### Finding a given formation energy among crystals of space group P2/m

The formation energy of 10 crystals of space group P2/m is calculated one by one with PET-OMAD-S (UPET 0.3.1) until one reaches −0.309 eV/atom within 0.050 eV/atom.

Candidates with their volume per atom, as calculated before:

| candidate | volume per atom (Å³) |
|---|---|
| ScTaMo2 | 16.782 |
| SnPbPBr | 27.423 |
| Sc4AlGa2InN8 | 10.685 |
| Y6ScInN8 | 13.664 |
| Y6ScBN8 | 12.966 |
| YSc2AlN4 | 11.365 |
| Li2ScTaSe4 | 18.657 |
| Y6ScAlN8 | 13.168 |
| Sn6Te5Se | 30.177 |
| Y6ScGaN8 | 13.312 |

The choice of candidates relies on earlier results for crystals of space group P2/m, in which a larger volume per atom has mostly come with a higher formation energy. Began with Y6ScBN8, which gives −1.350 eV/atom. Below target, so larger volume per atom next: SnPbPBr, volume per atom 27.423 Å³, gives −0.357 eV/atom. This crystal fits. No further candidates checked.